To find the number of layers that gives GeS (Pnma) a band gap of 1.357 eV (within 0.010 eV), we ran a series of LDA calculations in GPAW. Keep in mind that the geometries come from an earlier relaxation with rVV10. For this question, the choice is limited to 1, 2, 3 and 4 layers, since those are the only settings at which runs are possible.

We start at 3 layers. This gives 1.398 eV.

Since the value is too high and one run says nothing about direction, we add a run at 4 layers, which yields 1.357 eV.

That result is close enough to the target, and the search ends.